**Locating a target mean nearest-neighbour distance among crystals that contain selenium**

The aim was to find which of 10 crystals that contain selenium has a mean nearest-neighbour distance of 3.101 Å to within 0.030 Å. Candidates were calculated one after another with the unnamed code at the HSE06 level. Values of the mean atomic mass, available for all candidates beforehand, are collected below.

```
candidate           mean atomic mass (u)
Cu2Se (Pn-3m)                         69
Lu4SeS3 (Pm-3m)                      109
CdSe (zinc blende)                    96
CdSe (wurtzite)                       96
Pb2SeS (P4/mmm)                      131
SnPb4TeSe4 (R3m)                     139
ZnBeTeSe (Pmm2)                       70
Pb2TeSe (C2/m)                       155
ZnBeTeSe (Ima2)                       70
HfSe2 (P4_2/nmc)                     112
```

Among crystals that contain selenium, a higher mean atomic mass has been found in earlier results to go mostly with a larger mean nearest-neighbour distance, and the selection was guided accordingly.

The search was started with Cu2Se, giving 2.271 Å. Since the value fell short of the target, Pb2TeSe, with a higher mean atomic mass of 155 u, was calculated next, yielding 3.103 Å. This crystal is therefore the one that was sought, and the search was ended.